A search among crystals that contain silicon for a crystal with a given longitudinal speed of sound

Among 14 crystals that contain silicon, we seek one whose longitudinal speed of sound equals 3.062 km/s within 0.100 km/s. The longitudinal speed of sound is computed with SevenNet-l3i5 in SevenNet, for a single candidate per run.

For each candidate, the volume per atom is known from previous calculations, as listed here.

| candidate | structure | volume per atom (Å³) |
|---|---|---|
| NiSi2 | fluorite | 13.4 |
| Ti2TaWSi4 | Pmm2 | 15.2 |
| Si3Pb4C | P3m1 | 28.7 |
| Ca2Si | antifluorite | 30.7 |
| Co3PdSi4 | R3 | 11.7 |
| Ca6SiSnO2 | P4/mmm | 21.9 |
| Ni3Si | Cu3Au type | 10.7 |
| ThPt2Si2 | Fmmm | 18.1 |
| Mg2HfSiAs4 | I-4 | 26.2 |
| Ti7NiSi8 | Pm | 14.6 |
| W3Si2Ge4 | Fmm2 | 14.8 |
| LaFe3Si2 | P6/mmm | 14.7 |
| ZnCdSi2As4 | I-4 | 23.6 |
| TaVSiC | R3m | 12.6 |

The choice is guided by earlier results for crystals that contain silicon. In those, crystals with a larger volume per atom mostly show a lower longitudinal speed of sound.

We start with LaFe3Si2 and obtain a longitudinal speed of sound of 5.362 km/s. We are above the target and go to a larger volume per atom: the calculation for Si3Pb4C, with a volume per atom of 28.7 Å³, yields 3.057 km/s. That meets the target of 3.062 km/s, so the search stops with this crystal.